## The elastic constant C11 of elemental crystals and the search for a target value

Which of 10 elemental crystals has an elastic constant C11 of 65.1 GPa, within 10.0 GPa? To answer this, we run LDA calculations in CP2K 2026.2, one candidate at a time. Each candidate's mean nearest-neighbour distance is known from earlier calculations. The values are as follows.

\begin{tabular}{lrr}
\hline
candidate & structure & mean nearest-neighbour distance (Å) \\
\hline
Ge & P6\_3/mmc & 2.4159 \\
In & bcc & 3.1930 \\
In & I4/mmm & 3.2220 \\
Si & P6\_3/mmc & 2.3289 \\
Ni & fcc & 2.4241 \\
Ag & fcc & 2.8457 \\
Si & I4/mmm & 2.3201 \\
Ge & I4/mmm & 2.4082 \\
Co & hcp & 2.4204 \\
Se & P3\_121 & 2.4597 \\
\hline
\end{tabular}

Earlier results show a trend for elemental crystals. When their mean nearest-neighbour distance is larger, their elastic constant C11 is mostly lower, so I let this guide the choice.

We begin the search with Si (P6_3/mmc). Its elastic constant C11 comes out as 194.4 GPa. To bring the result down, we look for a crystal with a larger mean nearest-neighbour distance. Ag, at 2.8457 Å, gives 161.8 GPa. This is above the target, so we pick a crystal with a larger mean nearest-neighbour distance next: In (bcc), with a mean nearest-neighbour distance of 3.1930 Å. It gives 42.7 GPa. For the target of 65.1 GPa, the rule and the results so far narrow the mean nearest-neighbour distance to the range between 2.8457 Å and 3.1930 Å. None of the remaining candidates lies in that range, so the search finds no crystal. In (bcc)'s value of 42.7 GPa is the closest I obtain.